Finding a suitable effective hole mass among crystals that contain tellurium

The aim is to find, among 10 crystals that contain tellurium, a crystal with an effective hole mass of 0.824 mₑ, allowing 0.030 mₑ. Calculations with PBE+D3(BJ) in CP2K 2026.2 are done for one candidate after another. The crystal structures entering these calculations had been relaxed with PBE in a prior step. As a starting point, the following table gives the band gap of each candidate, taken from earlier calculations.

| candidate | band gap (eV) |
|---|---|
| Cs2Zn3TeN2 (P6/mmm) | 0.408 |
| AlGaCu2Te4 (I-4) | 0.397 |
| Mg2ZnCd4HgTe8 (Imm2) | 0.592 |
| ZnCd3TeSe3 (R3m) | 0.500 |
| K6ZnTe4 (P6_3mc) | 1.588 |
| MgZn2CdTe4 (Cm) | 1.055 |
| K6HgTe4 (P6_3mc) | 1.308 |
| ZnCd3Te2Se2 (Cmm2) | 0.462 |
| ZnCd3Te3Se (R3m) | 0.562 |
| K6MgTe4 (P6_3mc) | 1.923 |

Earlier results give a useful pointer here: among crystals that contain tellurium, those with a larger band gap tend, in most cases, to have a larger effective hole mass as well.

A first calculation on Mg2ZnCd4HgTe8 yields 0.150 mₑ. This is too low, so a crystal with a larger band gap is chosen next: K6ZnTe4, with a band gap of 1.588 eV. It gives 0.774 mₑ. That falls short of the target, which points to a larger band gap. The next candidate is K6MgTe4 (1.923 eV), and it yields 0.837 mₑ. Since this result falls within the tolerance, this is the crystal that was sought, found after three runs.